At which biaxial strain in the (100) plane does the density of VO2 (C2/m) come to 3.728 g/cm³, within 0.006 g/cm³? Calculations with MACE-MPA-0 in MACE answer this. Runs are possible at -1, 0, +1 and +2 % only.

Starting at 0 %, the calculation gives 3.812 g/cm³. So far the result is too high, and stretching a crystal usually lowers its density. The next run therefore uses +1 % and yields 3.771 g/cm³.

By a linear estimate from the last two runs, the target lies at about +2.0 %. At the nearest setting, +2 %, the result is 3.732 g/cm³. This meets the target of 3.728 g/cm³ within the tolerance, so no further run follows.